Here we search for the pressure that gives ZrHf2Se6 (P-31m) a lattice parameter c of 6.04 Å, to within 0.02 Å. The calculations are done with r2SCAN+rVV10, using VASP. Only the following settings are open to us for calculations: 0, 1.5, 3 and 6 GPa. Any answer must come from one of these.

Our first calculation is at 6 GPa, and the result is 5.79 Å. At this point the result is too low. Here a basic fact helps us: pressure usually shortens the lattice parameters. Following it, we choose 3 GPa for the next run and obtain 5.93 Å. A linear estimate from the last two runs puts the target at about 0.6 GPa. The nearest setting we can use is 0 GPa, which gives 6.20 Å. A straight line through the last two runs reaches the target at about 1.8 GPa. The nearest setting available is 1.5 GPa, and it gives 6.04 Å. We have reached 6.04 Å within the tolerance, and the search ends here.